At which biaxial strain in the (0001) plane does the density of Si3Ge3N8 (P-6) reach 4.34 g/cm³, within 0.01 g/cm³? This is answered by calculations with PBE in VASP. The setting can take only the values -1.5, -0.75, 0, +0.75 and +1.5 %, and each run uses one of these.

A first calculation at 0 % gives 4.24 g/cm³.

The value so far is too low. Since stretching a crystal usually lowers its density, the next setting is −0.75 %, which gives 4.29 g/cm³.

A linear estimate gives about −1.50 %. The next run uses the nearest available setting, −1.5 %, and yields 4.34 g/cm³.

This meets the target of 4.34 g/cm³ within the tolerance. The search is complete.